The question was at which biaxial strain in the (0001) plane the strain normal to the plane of Al2AsP (P3m1) reaches 1.07 %, to within 0.10 %. I've tried to answer it with LDA calculations in the unnamed plane-wave code. We can run at -2, -1, +1 and +2 %, but not at anything in between or beyond those.

A first calculation at +2 % came out at −1.06 %. Because a crystal that is stretched in a plane usually gets thinner across it, a value that is too low tells you which side of the range to search. I therefore went to −1 % and got 0.56 %. A linear estimate from the last two points puts the target at roughly −1.9 %, so the next run was at −2 %, the closest available setting, giving 1.13 %. That falls within the tolerance, so no further runs were needed.